The aim is to find the biaxial strain in the (0001) plane at which ScMn3Fe3Sn6 (P6mm) has a maximum atomic spin moment of 2.561 μB (within 0.005 μB), using PBE calculations carried out with Quantum ESPRESSO. Only the settings -0.75, 0, +0.75 and +1.5 % were accessible in the calculations.

At 0 %, the initial value is 2.499 μB. With the result too low and no direction yet known, a second calculation at -0.75 % gives 2.453 μB. The linear estimate based on the last two runs is about +1.01 %. Running at the nearest available setting, +0.75 %, yields 2.534 μB. Joining the last two runs by a straight line gives an estimate of about +1.25 %, and the closest setting that can be used, +1.5 %, gives 2.560 μB. That is close enough to 2.561 μB, and the search concludes after four runs.